Among 11 crystals of space group I-4m2, we look for a formation energy of -2.214 eV/atom within 0.080 eV/atom, calculating one candidate after another with r2SCAN in the unnamed code. The table lists the volume per atom for each candidate, taken from earlier calculations.

```
candidate    volume per atom (Å³)
ScNbSiGeO8                 10.810
Ta2Al3N3O4                 11.787
TiTa2NbN4                  10.391
Al2CuAsS2                  19.792
NbAl2Pt                    15.637
AlGa2In2As5                24.948
AlGa2In2Sb5                31.408
NbAlSiGeO8                 10.134
La3Mo2N3O4                 13.629
AlGa2In2P5                 22.386
Mg2Zn2HgSe5                25.414
```

For crystals of space group I-4m2, earlier results link a larger volume per atom to a higher formation energy in most cases. Candidates are picked with this in mind.

The calculation for NbAlSiGeO8, the first candidate, yields a formation energy of -2.566 eV/atom.

Since the value is below the target, we turn to La3Mo2N3O4, with a larger volume per atom of 13.629 Å³. It returns -2.236 eV/atom.

This is within the tolerance, so this crystal is the one sought.